Calculations with EAM in LAMMPS are used to find, among 12 gold-doped crystals, a crystal whose change in volume per atom equals 1.0 % to within 0.1 %. Only one candidate is calculated at a time. The following table lists the distance to the site's neighbours of the candidates as determined in earlier calculations.

```
candidate  crystal structure                      defect  mean distance to neighbours (Å)
Al2CuAg                 P4mm  Au-doped, cell of 32 atoms                           2.8071
PdPt                    R-3m  Au-doped, cell of 32 atoms                           2.7692
MgAl7                   R-3m  Au-doped, cell of 32 atoms                           2.9393
AlAg                    P2/m  Au-doped, cell of 32 atoms                           2.8630
TiPt3               P6_3/mmc  Au-doped, cell of 32 atoms                           2.8213
Ni2Pd                 I4/mmm  Au-doped, cell of 27 atoms                           2.6330
Fe7Co                  Im-3m  Au-doped, cell of 32 atoms                           2.5221
Pt                       hcp  Au-doped, cell of 36 atoms                           2.8001
Cu4Pd                   C2/m  Au-doped, cell of 30 atoms                           2.6210
Fe                       fcc  Au-doped, cell of 27 atoms                           2.6035
FePd3             Cu3Au type  Au-doped, cell of 32 atoms                           2.7178
Mg                       fcc  Au-doped, cell of 27 atoms                           3.1300
```

In earlier results for gold-doped crystals, the distance to the site's neighbours and the change in volume per atom mostly change in opposite directions. This relation, limited to gold-doped crystals, served as a guide in the search. The calculation for Au-doped Cu4Pd, chosen as the first candidate, gives 0.5 %. A crystal with a smaller distance to the site's neighbours is required because the result lies below the target. Au-doped Fe7Co, with a distance to the site's neighbours of 2.5221 Å, is calculated next and gives 0.9 %. This is within the tolerance of the target, 1.0 %, and this crystal is therefore identified as the one sought. The search ended after two runs.